This memo reports a search for the pressure at which Nb2Pb4O9 (P-3m1) has a mean nearest-neighbour distance of 2.1068 Å, to within 0.0010 Å. All runs use PBE in VASP. Only the following settings can be checked: 0, 2, 4 and 8 GPa.

At 0 GPa, the starting point, the result is 2.1327 Å. The value so far is too high. Since pressure usually brings the atoms closer together, the next run moves to 2 GPa, which gives 2.1248 Å.

From the last two points, a linear estimate places the target at about 6.6 GPa. The run at 8 GPa, the closest setting, returns 2.1062 Å. This lies within tolerance of the target of 2.1068 Å, and the search ends after three runs.